Among 9 crystals that contain cobalt, which reaches an elastic constant C11 of 281.1 GPa to within 5.0 GPa? Calculations with VASP at the r2SCAN level, one crystal at a time, decide it. Each candidate's formation energy, from earlier calculations:

```
candidate     structure  formation energy (eV/atom)
Ti2Co3Ir3          R-3m                     -0.4176
Al4Co2RhRu       I4/mmm                     -0.7725
ZrCo2       cubic Laves                     -0.1593
GaFeCo2         Heusler                     -0.2786
FeCo          CsCl type                     -0.2285
CoGe2          fluorite                     -0.0384
CoNi3        Cu3Au type                      0.0180
ZrCo2Sn         Heusler                     -0.4314
Co3IrSi4             R3                     -0.5060
```

Following earlier results for crystals that contain cobalt, in which a higher formation energy mostly came with a lower elastic constant C11, the choice is made accordingly.

First up is Ti2Co3Ir3: 518.9 GPa. Too high. Next is CoNi3, with the higher formation energy of 0.0180 eV/atom, giving 280.3 GPa. The target, 281.1 GPa, is met within tolerance, so the search ends with this crystal after two runs.